### Pressure required for a specified maximum zone-centre phonon frequency without LO shift in Al2Ga3Sb2As3 (I-4m2)

Objective: find the pressure at which the maximum zone-centre phonon frequency without LO shift of Al2Ga3Sb2As3 (I-4m2) reaches 381 cm⁻¹, within 2 cm⁻¹. Method: PBE calculations in VASP. The accessible settings are limited to 0, 1.5, 3 and 6 GPa.

The search starts at 0 GPa, which gives 348 cm⁻¹. The extreme setting used first gave a value below the target, so the search continues on one side only, with 3 GPa. The result is 366 cm⁻¹. From a straight line through the two latest results, the target falls at roughly 5.5 GPa. The closest available setting is 6 GPa. It yields 380 cm⁻¹. The target of 381 cm⁻¹ is met within tolerance, and the search stops here.

Runs described above, in the order in which they were made:

<table>
<tr><th>pressure (GPa)</th><th>max. phonon at Γ, no LO shift (cm⁻¹)</th></tr>
<tr><td>0</td><td>348</td></tr>
<tr><td>3</td><td>366</td></tr>
<tr><td>6</td><td>380</td></tr>
</table>